This section searches for the strain along [001] under uniaxial stress that gives TiRh (P4/mmm) a density of 8.495 g/cm³, within 0.005 g/cm³, using TM in VASP. The available settings are -3, -1.5, 0, +1.5 and +3 %. Calculations at any other setting cannot be requested.

Our first setting is 0 %. The result is 8.521 g/cm³.

So far the result is too high, and stretching a crystal usually lowers its density. The search therefore moves to +3 %, on the side that corrects this, and obtains 8.455 g/cm³.

The linear estimate from the last two runs is about +1.2 %, so the next run is at +1.5 %, the nearest available setting. It gives 8.492 g/cm³.

With that, the target is reached within the tolerance and the workflow stops.